The target was a density of 9.25 g/cm³, within 0.40 g/cm³, among 12 crystals of space group P4/nmm. Each candidate was calculated separately with r2SCAN in the unnamed code.

For all candidates, the mean atomic mass had been known in advance:

| candidate | mean atomic mass (u) |
|---|---|
| CaCdO2 | 46.1 |
| ZrInN2 | 58.5 |
| InMo | 105.4 |
| CdHgO2 | 86.2 |
| SrCaF4 | 33.9 |
| TiVC | 36.9 |
| TiVAs | 57.9 |
| TiVN | 37.6 |
| WMo | 139.9 |
| CeSnO4 | 53.8 |
| TaRh | 141.9 |
| FeMo | 75.9 |

The choice of candidates followed earlier results for crystals of space group P4/nmm, in which a higher mean atomic mass mostly came with a higher density.

CdHgO2 was calculated first and gave 10.44 g/cm³. This was too high, so a crystal with a lower mean atomic mass came next: FeMo, with 75.9 u. It gave 9.11 g/cm³. This crystal was the one sought, and no further candidates were examined.